# Finding the share of La replaced by Y that gives LaSe (rock salt) a target volume per atom

We search for the share of La replaced by Y at which the volume per atom of LaSe (rock salt) reaches 22.39 Å³ within 0.20 Å³, computing each run with LDA in VASP. Runs are possible only at 0, 25, 50, 75 and 100 %, and the search therefore stays within this set.

We start at 25 % and obtain 25.80 Å³. Too high. A single run gives no direction, so we add a run at 75 %, which yields 23.70 Å³.

The direction is right and the step too small. We run next at 100 %, which yields 22.53 Å³. The value falls within the tolerance. We stop the search.